# Setting the density of HfC (rock salt) through the strain along [001] under uniaxial stress

Here is the question. At which strain along [001] under uniaxial stress does the density of HfC (rock salt) reach 12.776 g/cm³, within 0.006 g/cm³? We answer it with PBEsol calculations in GPAW 26.7.0. The catch is that runs exist for 0, +0.5, +1 and +1.5 % and for nothing in between.

The search begins at 0 %, which gives 12.861 g/cm³. The value came out too high. What we know is that stretching a crystal usually lowers its density. So +1 % is the sensible next step. It gives 12.775 g/cm³. That is close enough to the target. The search took two runs. Exactly 12.776 g/cm³ would lie near +0.988 %. That follows from interpolating between the runs.